We want to find which of 11 crystals that contain gallium has a minimum direct gap of 2.26 eV, within 0.09 eV. We calculate the minimum direct gap for one candidate at a time with PBE0 in PySCF. Before these calculations, we relax the crystal structures with PBE. The following table gives the mean atomic mass for each candidate, which is known before the search.

\begin{tabular}{lrr}
\hline
candidate & structure & mean atomic mass (u) \\
\hline
GaN & wurtzite & 42 \\
GaInAsP & P3m1 & 73 \\
GaAlP2 & P-4m2 & 40 \\
GaInN2 & P-4m2 & 53 \\
YGaN2 & P3m1 & 47 \\
Ga4As3P & I-42m & 67 \\
YGaP2 & P3m1 & 55 \\
GaAlP2 & P3m1 & 40 \\
GaSb & wurtzite & 96 \\
Ga4PN3 & P-43m & 44 \\
YAl2GaN4 & Cmmm & 34 \\
\hline
\end{tabular}

Among crystals that contain gallium, a higher mean atomic mass mostly goes with a smaller minimum direct gap, according to earlier results. This guides which candidate I pick next. Our first calculation treats GaAlP2 (P-4m2) and gives a minimum direct gap of 3.17 eV. Because the result is too high, we move to a higher mean atomic mass and choose YGaP2 (55 u). Its result is 2.24 eV. The result falls within the tolerance, so this is the crystal the search is after.